The aim is to find, among 11 crystals that contain nickel, a crystal whose elastic constant C13 is 174 GPa to within 4 GPa. Each candidate is calculated in turn with r2SCAN using VASP 6.6.1. Here are the values of formation energy for the candidates, all from earlier calculations:

| candidate | formation energy (eV/atom) |
|---|---|
| MnNi (CsCl type) | -0.31 |
| NiPt2Sn (P4/mmm) | -0.35 |
| NiSe (NiAs type) | -0.27 |
| NiPd2Sn (P4/mmm) | -0.34 |
| K2NiCl4 (P4/mmm) | -1.62 |
| NiAu2Sn (P4/mmm) | 0.06 |
| NiO (R-3m) | -1.20 |
| AlNi (R-3m) | -0.42 |
| AlNi (CsCl type) | -0.70 |
| NiSi (P4/mmm) | -0.26 |
| SrNi2O6 (P-31m) | -1.19 |

In earlier results for crystals that contain nickel, those with a higher formation energy have mostly had a higher elastic constant C13 as well, and this guides the choice here. Starting with NiO, the calculation gives 162 GPa. As the result lies below the target, the search continues with SrNi2O6, where the formation energy is higher at -1.19 eV/atom, and obtains 78 GPa. For SrNi2O6 the value went the wrong way despite the rule of thumb, which shows that the formation energy alone does not decide the outcome. Even so, the search goes on. As the result lies below the target, the search continues with NiSi, where the formation energy is higher at -0.26 eV/atom, and obtains 173 GPa. Since this meets the target value 174 GPa, the search is finished.